### Finding the pressure that gives Ga2SeS2 (P-3m1) a chosen lattice parameter a

For Ga2SeS2 (P-3m1), which pressure gives a lattice parameter a of 3.719 Å, to within 0.002 Å? Calculations with rVV10, run in the unnamed code, will tell us. The runs are restricted to 0, 0.5, 1, 1.5 and 2 GPa, and no other settings can be used.

A first run at 1 GPa yields 3.707 Å.

Our value is too low. It is known that pressure usually shortens the lattice parameters, so the search continues with 0 GPa. This gives 3.731 Å.

A straight line through the last two runs reaches the target at about 0.50 GPa. The nearest available setting is 0.5 GPa, which gives 3.720 Å.

This result is close enough to the target, so no further runs are needed.